## Target band gap within crystals of space group R3m that contain phosphorus: candidate search

Sought is the crystal among 10 crystals of space group R3m that contain phosphorus with a band gap of 0.394 eV, within 0.050 eV. The band gap is calculated one candidate at a time with PBEsol in Elk. Prior to these calculations, the structures had been relaxed with PBE. The candidates are listed with their known mean atomic mass.

```
candidate  mean atomic mass (u)
GaInP2                       62
In2AsP                       84
AlSbP2                       53
GaAlP2                       40
Al2AsP                       40
AlInP2                       51
In2SbP                       96
GaInSbP                      84
InBSbP                       70
Al2SbP                       52
```

For crystals of space group R3m that contain phosphorus, earlier calculations indicate that the band gap is mostly smaller where the mean atomic mass is higher. Candidates are selected with this in mind.

First, GaInP2 is calculated. Its band gap is 0.462 eV.

Too high. A higher mean atomic mass is chosen next, that of InBSbP (70 u), which yields 0.410 eV.

This crystal is therefore the one that was sought, and the search ends.